Screening crystals of space group P-3m1 for a set Debye temperature

We search 16 crystals of space group P-3m1 for a Debye temperature of 581 K, allowing 5 K either way. One candidate at a time, the Debye temperature is calculated with rigid-ion Morse in LAMMPS. The table below lists the mean atomic mass of each candidate, which is already known.

| candidate | mean atomic mass (u) |
|---|---|
| Ca2ZnO3 | 32.26 |
| Ca2MgO3 | 25.41 |
| Ba2SrZrTi2O9 | 46.22 |
| BaSr2TiSn2O9 | 49.46 |
| Sr3ZrTi2O9 | 39.59 |
| Mn2NiO3 | 36.09 |
| BaSr2Ti3O9 | 40.01 |
| Mg3ZnSi2O8 | 23.03 |
| Ba2CaTi3O9 | 40.16 |
| TiSiO4 | 23.32 |
| Sr2CaO3 | 43.89 |
| BaSr2Sn3O9 | 54.18 |
| MgNiO2 | 28.75 |
| Ba3Ti2SnO9 | 51.36 |
| Ba2SrSn3O9 | 57.49 |
| Ba3Zr2SnO9 | 57.14 |

For crystals of space group P-3m1, earlier results point to an opposite trend: a higher mean atomic mass mostly means a lower Debye temperature. That trend guides our choice. The first candidate is BaSr2TiSn2O9, and its Debye temperature comes out at 534 K. The value lies below the target, so we turn to Ba2CaTi3O9, whose mean atomic mass of 40.16 u is lower. It comes out at 584 K. This is the crystal we were looking for.